Objective: the share of Ga replaced by Al at which ScGa3In2N6 (Cm) has a band gap of 1.25 eV, to within 0.04 eV. Method: PW91 as implemented in SIESTA 5.4.2. All structures had been relaxed with PBE prior to these calculations. Calculations are available only at the following settings: 0, 33.3, 66.7 and 100 %.

Starting at 100 %, the calculation returns 1.76 eV.

With the first result, obtained at the end of the range, exceeding the target, the remaining candidates all lie on one side. 33.3 % follows and yields 1.27 eV.

This agrees with the target within the tolerance. The search ends after two runs.